**Finding a target Young's modulus among crystals that contain sulfur**

Among 8 crystals that contain sulfur, we seek one whose Young's modulus is 35 GPa, to within 2 GPa. Runs in SevenNet 0.13.0 with SevenNet-l3i5 give the Young's modulus candidate by candidate. The formation energy of each candidate is known from earlier calculations and appears below.

```
candidate,formation energy (eV/atom)
Ni3Cu3Se5S (P3m1),-0.161
Ca2Ir2S5O (Amm2),-0.890
Zr3Hf2S10 (C2/m),-1.330
Mg2ZnCdS4 (P4/mmm),-0.932
Ge8Te3Se2S3 (C2/m),-0.139
GaCuS2 (P6_3/mmc),-0.370
RbLaSn2S6 (P4/mmm),-0.867
Cd4Te3S (Pmm2),-0.496
```

Earlier results for crystals that contain sulfur show a trend: as the formation energy grows, the Young's modulus mostly falls. This trend steers the choice of the next candidate. For RbLaSn2S6, the first candidate, the calculation gives 60 GPa. The value is too high. Next comes Cd4Te3S, with a higher formation energy of −0.496 eV/atom, and it gives 35 GPa. This is the crystal sought. The search takes two runs in all.